At which pressure does the lattice parameter b of Hf3P2Se2S (Amm2) reach 12.5360 Å, within 0.0090 Å? Calculations with PBE in VASP 6.6.1 answer this. The choice is limited to 0, 1.5, 3, 4.5 and 6 GPa, since runs are possible only there.

The first run, at 0 GPa, gives 12.5762 Å. So far the result is too high, and pressure usually shortens the lattice parameters. The search therefore continues with 1.5 GPa, giving 12.5303 Å. The result is within the tolerance, and no further run is needed. Interpolation between the runs puts exactly 12.5360 Å at about 1.31 GPa.